Among 11 crystals that contain tin, which one reaches a volume per atom of 26.23 Å³, to within 0.60 Å³? Candidates are calculated one by one with LDA in CP2K.

The mean atomic mass of each candidate is already known and is listed below.

| candidate | structure | mean atomic mass (u) |
|---|---|---|
| Si2Ge3Sn3 | P3m1 | 79 |
| GeSn2C | P-4m2 | 81 |
| Co3Ni3Sn4Te2S2 | Cm | 82 |
| ZrSnS4 | C2/m | 56 |
| MgSnN2 | R3m | 43 |
| ZnSnTe2 | R-3m | 110 |
| Si3Ge2SnN8 | Pm | 33 |
| CdSnTeSe | P4mm | 109 |
| Si2SnC3 | I-4m2 | 35 |
| Si3Sn2 | Imm2 | 64 |
| Sn4Pb2Te3Se3 | P2/m | 126 |

Among crystals that contain tin, the mean atomic mass and the volume per atom have mostly risen together in earlier results: where the mean atomic mass is higher, the volume per atom is usually larger. The search uses this as a guide.

The calculation for Si2Ge3Sn3, the first candidate, gives 25.16 Å³. Below target. The next choice is Co3Ni3Sn4Te2S2, with a higher mean atomic mass of 82 u, giving 16.46 Å³. The result for Co3Ni3Sn4Te2S2 goes against the guide, so mean atomic mass cannot be the only factor. The search continues from here. Since the value is too low, a higher mean atomic mass is needed. Sn4Pb2Te3Se3 has 126 u and gives 28.49 Å³. The last two results, on a straight line, call for a mean atomic mass near 118 u. ZnSnTe2 comes closest with 110 u and gives 26.02 Å³. The search is complete after four runs, since this crystal is the one that was looked for.